This search finds the biaxial strain in the (0001) plane that gives HfCrSb2 (P-3m1) a maximum atomic spin moment of 2.66 μB, within 0.01 μB. Each run is a PBEsol calculation in VASP. Only the settings -1, 0, +1 and +2 % can be computed.

A first calculation at 0 % returns 2.76 μB. One run cannot show the direction for a value above the target. A run at +2 % is added and gives 2.66 μB. The result lies close enough to 2.66 μB, within the tolerance, and the search is complete.